### Selecting a crystal by ionisation energy among films that contain oxygen

Among 12 films that contain oxygen, a crystal with an ionisation energy of 4.77 eV, within 0.10 eV, is sought. Each ionisation energy comes from an HSE03 calculation in the unnamed plane-wave code, done one candidate after another. Before these calculations, all structures were relaxed with PBEsol.

From earlier calculations, the band gap is known for every candidate:

| candidate | crystal structure | film | band gap (eV) |
|---|---|---|---|
| Zn2CuPbO4(110) | – | 8 Å, Pb at the surface | 1.555 |
| ZnCdO2(11-20) | P3m1 | 5.1 Å | 2.286 |
| YNbO4(100) | P2_1 | 10.2 Å | 3.914 |
| Li2VAlO4(100) | – | 10 Å, V at the surface | 2.651 |
| TiO2(101) | P4_2/mnm | 9.9 Å | 3.455 |
| MgCdO2(10-10) | R-3m | 4.5 Å | 0.215 |
| Y2Si2O7(110) | C2/m | 16.1 Å | 5.610 |
| Ta2O5(010) | Cmmm | 13.0 Å | 2.089 |
| NbVO5(010) | Cm | 9.2 Å | 2.870 |
| AlBiO3(11-20) | R-3 | 5.0 Å | 3.770 |
| ZrSeO(001) | P2_13 | 5.8 Å | 2.522 |
| Li2NbBiO6(11-20) | R-3 | 7.8 Å | 2.202 |

The choice is guided by earlier results for films that contain oxygen: those with a larger band gap mostly have a higher ionisation energy.

1. For the first candidate, YNbO4(100), the result is 7.70 eV.
2. Since the result is too high, MgCdO2(10-10) is chosen for its smaller band gap (0.215 eV). It gives 4.79 eV.

Here the result falls within the tolerance, identifying this crystal as the one looked for.